## Dependence of the mean nearest-neighbour distance of ReMoO6 (P4mm) on strain along [100] under uniaxial stress

Target: mean nearest-neighbour distance of ReMoO6 (P4mm) equal to 1.8539 Å (tolerance 0.0006 Å). Varied: strain along [100] under uniaxial stress. Method: PBEsol, VASP. The data set contains runs at 0, +1, +2 and +3 % and at no other settings.

The first run, at 0 %, gives 1.8409 Å. The current value is too low. Since stretching a crystal usually moves its atoms apart, the next setting is +2 %, which gives 1.8486 Å. A linear estimate based on the last two runs gives +3.4 %. The closest available setting is +3 %. It yields 1.8536 Å. This is within the tolerance, and the search ends.